Using UPET 0.3.1 with PET-OMat-S, we go through 13 crystals of space group P-3m1, one at a time, to find an elastic constant C12 of 64.09 GPa within 6.00 GPa.

The table below lists the volume per atom for every candidate, taken from earlier calculations.

| candidate | volume per atom (Å³) |
|---|---|
| Hf2TiC3 | 11.8 |
| Mg3Sb2 | 26.5 |
| TiNb3Al2Rh6 | 15.4 |
| YIn2N3 | 13.6 |
| SrCaCu2Sb2 | 24.9 |
| Zr4BS2N | 15.7 |
| LaScO3 | 14.0 |
| CuAg2AuSn2 | 19.6 |
| HfTaVC3 | 10.9 |
| Co3Ni2Ir | 11.7 |
| BaSrSi4 | 24.7 |
| TiTaN2 | 10.5 |
| Co2PtSi6 | 13.9 |

Earlier results for crystals of space group P-3m1 show that those with a larger volume per atom mostly have a lower elastic constant C12. We use this to guide the choice. We start with TiNb3Al2Rh6, whose elastic constant C12 comes out as 207.34 GPa. That is too high, so the next candidate should have a larger volume per atom: SrCaCu2Sb2, with 24.9 Å³. It gives 35.65 GPa. A linear estimate from the last two results points to a volume per atom near 23.3 Å³. Among those left, BaSrSi4 is closest with 24.7 Å³, and its result is 44.04 GPa. We need to go up, so we try a smaller volume per atom: CuAg2AuSn2 at 19.6 Å³, which gives 87.63 GPa. After four runs, the search ends without a match. Judging by the results so far and the rule that guided the search, the crystal we want should have a volume per atom between 19.6 Å³ and 24.7 Å³, but none of the untried candidates falls in that range. The closest result came from BaSrSi4, at 44.04 GPa.